Which of 13 crystals that contain germanium has an effective hole mass of 3.484 mₑ, to within 0.100 mₑ? The effective hole mass is obtained candidate by candidate from GLLB-SC calculations in GPAW. All structures had been relaxed with r2SCAN prior to the calculations reported here.

The minimum direct gap of every candidate is known from earlier calculations and is given in the following table.

| candidate | structure | minimum direct gap (eV) |
|---|---|---|
| Si7GeC8 | P3m1 | 4.5 |
| SiGe3O8 | C2 | 6.9 |
| Si13Ge | Cm | 1.2 |
| Mg2Ge | antifluorite | 1.7 |
| Si2Ge2Sn | Cm | 0.8 |
| Mg2SiGeN4 | Pc | 5.9 |
| TaAlSiGeO8 | I-4m2 | 6.6 |
| SiGe | wurtzite | 0.9 |
| Si10GeSn | Cm | 1.2 |
| Ge2SnS3 | Cm | 0.7 |
| ZnGeN2 | Pna2_1 | 3.1 |
| SrGe6N8 | Imm2 | 5.2 |
| Ga4GeO8 | C2/m | 4.6 |

Earlier calculations on crystals that contain germanium indicate that minimum direct gap and effective hole mass mostly rise together: a larger minimum direct gap usually accompanies a larger effective hole mass. The candidates are chosen accordingly.

For the first candidate, Mg2Ge, the calculation gives 0.209 mₑ.

As the result falls short of the target, the next candidate has a larger minimum direct gap. This is SiGe3O8, at 6.9 eV, which gives 3.497 mₑ.

This crystal is therefore the one sought, and the search ends.